## NaF (rock salt): tuning the band gap through the pressure

The target is a band gap of 6.561 eV for NaF (rock salt), with a tolerance of 0.020 eV. The setting to be varied is the pressure. All runs use PBEsol in SIESTA. Only the settings 0, 1.5, 3 and 4.5 GPa can be computed. Values between them are not available.

We begin at 0 GPa. The result is 6.130 eV. The value from the first run is too low. That run used the outermost setting, so nothing lies further in that direction. We therefore turn to 3 GPa, and obtain 6.420 eV. On a linear estimate, the target lies at about 4.5 GPa. The nearest setting we can use is 4.5 GPa. There the value is 6.570 eV. The result is close enough to 6.561 eV. The search is complete after three runs.